Among 16 crystals of space group P31m, one with an effective electron mass of 0.04 mₑ, within 0.01 mₑ, is to be found. Candidates are calculated one at a time with r2SCAN in the unnamed code.

The candidates and their band gap, taken from earlier calculations:

```
candidate      band gap (eV)
Al2Ga3InAs6              0.9
AlIn5N6                  0.6
ZnCd5SeS5                1.6
AlGa2In3As6              0.4
Al6PN5                   3.9
Ga6P5N                   1.1
Sc3AlIn2N6               2.0
B6PN5                    4.0
Mg3Zn2CdSe3S3            2.4
Mg3Zn2CdTe6              1.8
AlGa2In3P6               1.4
Ga6PN5                   1.8
Zn5CdTe6                 1.6
Ga5InAs3P3               1.0
AlGa3In2N6               1.7
Al5InAs6                 1.9
```

Among crystals of space group P31m, a larger band gap has mostly gone with a larger effective electron mass in earlier results. The choice is guided by this. A first calculation, for Al5InAs6, gives 0.49 mₑ. Since the last value exceeds the target, a candidate with a smaller band gap is chosen. AlIn5N6 (0.6 eV) gives 0.08 mₑ. A straight line through the last two results puts the target at a band gap of about 0.5 eV. Of those left, AlGa2In3As6 comes nearest (0.4 eV) and gives 0.05 mₑ. This crystal matches the target, so the search is stopped. Total: three runs.